### Picking out one of the crystals of space group I4/mmm by its refractive index at 589 nm with excitons

Among 9 crystals of space group I4/mmm, we look for one with a refractive index at 589 nm with excitons of 2.118, within 0.010. We calculate candidates one by one with HSE06+BSE in VASP 6.6.1. The calculations start from crystal structures that r2SCAN has already relaxed.

We already know the mean atomic mass of every candidate, as the table shows.

| candidate | mean atomic mass (u) |
|---|---|
| Ca2SiO4 | 24.6 |
| BaO2 | 56.4 |
| Ba2HfO4 | 73.9 |
| Ba2GeO4 | 58.8 |
| Sr2SiO4 | 38.2 |
| Ba2ZrO4 | 61.4 |
| Mg6CdO7 | 26.4 |
| Mg6ZnO7 | 23.1 |
| Mg4ZnO5 | 24.3 |

Earlier results on crystals of space group I4/mmm point to a trend: where the mean atomic mass is higher, the refractive index at 589 nm with excitons is mostly higher. This trend guides the choice. We start with Mg4ZnO5, whose refractive index at 589 nm with excitons comes out at 1.896. The result falls short, so we pick Ba2ZrO4, whose mean atomic mass is higher at 61.4 u. We obtain 2.113. The result lies within the tolerance of the target, which makes this the crystal we seek.